Which of 10 crystals of space group R3 comes to a minimum direct gap of 0.99 eV, within 0.10 eV, was determined through successive PBEsol calculations in Quantum ESPRESSO 7.5, one candidate per run. Before the calculations, the structures were relaxed with PBE.

The table below gives the known mean atomic mass of every candidate.

| candidate | mean atomic mass (u) |
|---|---|
| NaLiNbSbO6 | 34 |
| AlIn3O6 | 47 |
| LiTa2AuO6 | 66 |
| Na2TaNbO6 | 42 |
| Li2TaPO6 | 32 |
| BaHfFe2O6 | 52 |
| YSc2AlO6 | 30 |
| CaSc2HfO6 | 40 |
| Li2TaSbO6 | 41 |
| Li2TaAsO6 | 37 |

In earlier results for crystals of space group R3, the minimum direct gap mostly falls as the mean atomic mass rises, and this relation guided which candidate came next.

The search begins with NaLiNbSbO6, which gives 2.89 eV. Too high a value calls for a higher mean atomic mass, so BaHfFe2O6, with 52 u, follows and gives 1.02 eV. This crystal is therefore the one that was sought, and the search ended there.